Here we search 13 single layers for an electron affinity of 1.90 eV, allowing 0.10 eV either way. Every calculation is an RPBE run in VASP, made for one candidate before moving on. All geometries were taken from earlier relaxations with PBEsol.

For each candidate the band gap has been calculated before, and the values are listed in the table.

| candidate | band gap (eV) |
|---|---|
| ScSbTe3 | 0.395 |
| BiSbTe3 | 0.891 |
| AlFeP2S6 | 0.314 |
| NiRuCl6 | 0.428 |
| BiClO | 2.872 |
| GaBiS3 | 1.449 |
| YClO | 5.228 |
| TiRuCl6 | 0.890 |
| BiSbS3 | 0.844 |
| YBiCl2O2 | 3.917 |
| ZrSe2 | 0.425 |
| VS2 | 0.000 |
| In2SbBr | 1.119 |

Among single layers, a larger band gap has mostly gone with a smaller electron affinity in earlier results, and this guides which candidate to try.

We begin with VS2, and its electron affinity is found to be 5.77 eV. Too high, so a larger band gap is wanted. We take YClO (5.228 eV), which yields 1.94 eV. This is the crystal we were looking for, so the search ends here.